### Choosing the strain along [100] under uniaxial stress at which BaSrTi2O6 (Imm2) attains a required density

This section looks for the strain along [100] under uniaxial stress at which the density of BaSrTi2O6 (Imm2) comes to 5.60 g/cm³ (to within 0.01 g/cm³). The calculations use PET-MAD-S 1.6 in UPET 0.3.1. The choice of settings is limited to -1.2, 0, +1.2 and +2.4 %, and no further values can be calculated.

The search starts at 0 %. The result there is 5.54 g/cm³.

So far the result is too low. Given that stretching a crystal usually lowers its density, the setting on the side indicated is −1.2 %, and it yields 5.59 g/cm³. Since this is close enough to 5.60 g/cm³, the search ends at this point.